Which number of layers gives GaS (R-3m) a minimum direct gap of 1.834 eV, within 0.050 eV? Runs with LDA (VWN) in FLEUR MaX-R8.1 are carried out until this is settled. The geometries entering these calculations come from an earlier relaxation with PBE+D3(BJ). The setup permits calculations at 1, 2, 3 and 4 layers, and no other values can be chosen.

We begin at 1 layer and obtain 2.346 eV. An initial value above the target, obtained at the limit of the range, left settings on only one side to try. Next was 3 layers: 1.570 eV. The target lies between the results at 1 layer and 3 layers, so the next run is made at 2 layers, between them. It gives 1.802 eV. Since this is within the tolerance, the search is complete.